### Screening crystals of space group I4/mcm for a crystal with a given mean nearest-neighbour distance

We screen 13 crystals of space group I4/mcm for a mean nearest-neighbour distance of 2.774 Å, allowing 0.040 Å, with sequential PET-OMAD-S calculations in UPET.

All candidates come with a known mean atomic mass, given in the following table.

```
candidate,mean atomic mass (u)
NaAlTe2,76
BaTe2,131
SrHfO3,63
Sc2Ir,94
TlPbBr3,130
BaPbO3,79
CuAg2,93
NbV4Si3,48
K4PbTe3,93
PdPb2,174
CaTiO3,27
SrSnO3,51
GaInSe2,86
```

The choice follows a trend from earlier results: among crystals of space group I4/mcm, a higher mean atomic mass mostly comes with a larger mean nearest-neighbour distance. For NbV4Si3, the first candidate, the calculation gives 2.442 Å. To bring the value up, we move to GaInSe2, which has a higher mean atomic mass (86 u). Its result is 2.613 Å. A straight line through the last two results puts the target at a mean atomic mass of about 122 u. Of the remaining candidates, TlPbBr3 comes closest (130 u) and gives 3.045 Å. From a straight line through the two most recent results, the target corresponds to a mean atomic mass of about 102 u. The closest remaining crystal is Sc2Ir (94 u), with a result of 2.751 Å. With this result inside the tolerance, the search identifies this crystal and concludes after four runs.